Let's find the strain along [0001] under uniaxial stress at which the mean nearest-neighbour distance of Ti2CN (R-3m) hits 2.1244 Å, within 0.0004 Å. We use UPET 0.3.1 with PET-MAD-S 1.6 for each run. The list of possible settings is short: -1.6, -0.8, 0, +0.8 and +1.6 %. Nothing outside that list can be run.

First we try 0 %. The result is 2.1266 Å.

The value so far is too high. We know that stretching a crystal usually moves its atoms apart, so the next setting should be on the side this points to. That is -0.8 %, and it gives 2.1245 Å. This is close enough to 2.1244 Å, and we can stop after two runs.